### Selecting from crystals that contain carbon by elastic constant C33

Among 9 crystals that contain carbon, a crystal with an elastic constant C33 of 222.43 GPa, within 20.00 GPa, is sought. Candidates are calculated one after another with PET-MAD-S 1.6, using UPET.

For each candidate, the formation energy has already been calculated. The values are as follows.

```
candidate  structure  formation energy (eV/atom)
ZrNbC2        P4/mmm                     −0.8546
Zr2SeC          R-3m                     −1.3722
Ti2GeSnC2       P3m1                      0.1155
SnC           P6_3mc                      0.7300
Ti4AlInC2      P-6m2                     −0.8245
Zr3Nb2C5      I4/mmm                     −0.9016
TiWPC          P-6m2                     −0.6987
Si5Sn6C         P3m1                      0.5307
NaIn2TlC2      P-6m2                      0.7585
```

Among crystals that contain carbon, earlier results indicate that a higher formation energy mostly goes with a lower elastic constant C33. The search uses this as a guide.

1. The search starts with Zr3Nb2C5, for which the calculation gives 533.89 GPa.
2. As the value is too high, a candidate with a higher formation energy is selected, namely Si5Sn6C, with 0.5307 eV/atom. Its result is 132.62 GPa.
3. On a linear estimate from the last two results, the target corresponds to a formation energy of about 0.2101 eV/atom. The nearest remaining candidate is Ti2GeSnC2, with 0.1155 eV/atom. It gives 212.01 GPa.

This result, 212.01 GPa for Ti2GeSnC2, satisfies the target, and the search concludes.